Which of 13 crystals that contain aluminium has an effective electron mass of 0.406 mₑ, within 0.020 mₑ? To answer this, the effective electron mass is computed with RPBE, using SIESTA, for one candidate at a time. The crystal structures were relaxed beforehand with a different method, PBE. The following table summarizes the band gap of the candidates, as obtained in earlier calculations.

<table>
<tr><th>candidate</th><th>band gap (eV)</th></tr>
<tr><td>Al3InN4 (P3m1)</td><td>1.5</td></tr>
<tr><td>ScAl2GaO6 (R3)</td><td>4.2</td></tr>
<tr><td>LuAl2GaO6 (R3)</td><td>3.7</td></tr>
<tr><td>Al2Ga4As3P3 (P3m1)</td><td>1.0</td></tr>
<tr><td>La2LuAlO6 (P4/mmm)</td><td>1.4</td></tr>
<tr><td>AlIn3O6 (R3)</td><td>1.6</td></tr>
<tr><td>SrZrAl2O6 (Imm2)</td><td>3.5</td></tr>
<tr><td>Al3Ga2BN6 (P3m1)</td><td>3.0</td></tr>
<tr><td>Al4Ga4As5PN2 (Cm)</td><td>0.5</td></tr>
<tr><td>Al2GaInO6 (Cm)</td><td>2.3</td></tr>
<tr><td>LuYAl2O6 (P-3m1)</td><td>3.5</td></tr>
<tr><td>Al2In5N7 (R-3m)</td><td>0.7</td></tr>
<tr><td>YAl2In2N5 (Cm)</td><td>1.3</td></tr>
</table>

Earlier results for crystals that contain aluminium indicate that the band gap and the effective electron mass mostly rise together. Candidates with a larger band gap are therefore expected to have a larger effective electron mass. For the first candidate, Al3Ga2BN6, the calculated effective electron mass is 0.294 mₑ. The result lies below the target, so the search turns to LuYAl2O6, whose band gap of 3.5 eV is larger. Its calculated value is 0.394 mₑ. This crystal meets the target of 0.406 mₑ within the tolerance, and the search ends after two runs.